Aim of this experiment: find the pressure that brings the lattice parameter a of ScP (rock salt) to 5.185 Å (tolerance 0.010 Å). Method: PBE, as implemented in VASP. Keep in mind that calculations are possible at 0, 4, 8 and 16 GPa and at no other settings.

The starting point is 0 GPa, with a result of 5.315 Å.

Known from physics: pressure usually shortens the lattice parameters. With the current value too high, the search moves to 8 GPa and obtains 5.190 Å.

This lies within the tolerance around the target of 5.185 Å, so the search ends after two runs.